This section seeks the biaxial strain in the (0001) plane that brings the density of ScZnInO4 (R3m) to 5.51 g/cm³, within 0.01 g/cm³. The calculations are done with PBEsol in VASP. Within this work, runs are possible at -2, -1, 0, +1 and +2 % and at no other settings.

The first run, at 0 %, gives 5.44 g/cm³. It is known that stretching a crystal usually lowers its density. With the present value too low, the next run therefore uses -2 %, which yields 5.58 g/cm³. Linear estimation from the last two runs gives about -1.0 %. Of the available settings, -1 % lies nearest, and it yields 5.51 g/cm³. With this value inside the tolerance, the search is complete after three runs.